# Control of band gap in MgO (P6_3/mmc) by strain along [0001] under uniaxial stress

The aim is to find the strain along [0001] under uniaxial stress that brings the band gap of MgO (P6_3/mmc) to 3.476 eV with a tolerance of 0.006 eV. Calculations are carried out at the LDA level in GPAW 26.7.0. The settings considered here are limited to 0, +0.75, +1.5 and +2.25 %.

An initial run at +2.25 % yields 3.397 eV. Because the first run, performed at the limiting setting, fell short of the target, the search is confined to one side, and +0.75 % is evaluated next, yielding 3.459 eV. A linear estimate from the two latest runs gives approximately +0.34 %. Running at the nearest available setting, 0 %, yields 3.489 eV. Neither of the neighbouring settings 0 % and +0.75 % reproduces 3.476 eV within the tolerance, although their results lie on either side of it. The closest value, 3.489 eV, is that of 0 %. A linear estimate between the two places the target at about +0.32 %.